Target: a density of 9.3 g/cm³, within 0.1 g/cm³, among 14 crystals that contain palladium. Candidates are computed in turn with AM05 in VASP. Already known for all candidates is the mean atomic mass:

| candidate | mean atomic mass (u) |
|---|---|
| MnPd (P4/mmm) | 81 |
| Pd3Pb2Se2 (R-3m) | 127 |
| Al3Pd2 (P-3m1) | 59 |
| ZrPdGe (half-Heusler) | 90 |
| Zr4PdPt3Ge4 (P-43m) | 112 |
| Pd6SiGe2 (P3) | 90 |
| CoPd3Te2S2 (P3m1) | 87 |
| Pd2Si (P6_3/mmc) | 80 |
| TiPd4Ge (P-6m2) | 91 |
| PdPt5 (P-6m2) | 180 |
| Pd2Ge (P-62m) | 95 |
| TiPd (CsCl type) | 77 |
| NiPdGe (P4/nmm) | 79 |
| Cu3Pd3Sn2 (P-6m2) | 93 |

Since a higher mean atomic mass has mostly meant a higher density for crystals that contain palladium in earlier results, the next candidate is picked by its mean atomic mass.

The search starts with Zr4PdPt3Ge4, which gives 9.8 g/cm³. The result is too high. Next comes Pd2Ge, whose mean atomic mass is lower (95 u). It gives 10.8 g/cm³. Pd2Ge breaks the rule of thumb and moves away from the target. Since mean atomic mass is not all that counts, the search goes on. To come down, the next choice is MnPd, whose mean atomic mass of 81 u is lower. It gives 9.3 g/cm³. With this result the search has found its crystal, after three runs.